Matching a set surface energy among films with (10-10) faces

Target: a surface energy of 1.85 J/m², within 0.10 J/m², among 13 films with (10-10) faces. Candidates are run one by one with PBE in Quantum ESPRESSO 7.5.

Earlier calculations give the following mean nearest-neighbour distance for the candidates.

```
candidate	crystal structure	film	mean nearest-neighbour distance (Å)
Ca2PbF6(10-10)	P-3m1	13.9 Å	2.33
Ti3CN2(10-10)	P-3m1	7.9 Å	1.99
PdTe2(10-10)	CdI2 type	7.1 Å	2.68
TiMoN2(10-10)	P-3m1	5.0 Å	2.05
NiBi(10-10)	NiAs type	7.2 Å	2.61
MgTe(10-10)	wurtzite	8.0 Å	2.74
Ta2NbN3(10-10)	P-62m	17.7 Å	2.19
MgZnO2(10-10)	R-3m	3.5 Å	1.99
CoCu(10-10)	P-3m1	8.7 Å	2.45
WAs(10-10)	wurtzite	10.5 Å	2.54
HfN(10-10)	NiAs type	8.2 Å	2.22
ZrHf2C3(10-10)	P-3m1	11.4 Å	2.22
Ti2NbCN2(10-10)	P-3m1	5.3 Å	1.99
```

The choice is guided by earlier results for films with (10-10) faces: where the mean nearest-neighbour distance is larger, the surface energy is mostly lower.

The first candidate is WAs(10-10). Its surface energy comes out at -0.36 J/m². Too low. Next comes TiMoN2(10-10), with a smaller mean nearest-neighbour distance of 2.05 Å, giving 1.77 J/m². With this result the search is complete: this crystal meets 1.85 J/m².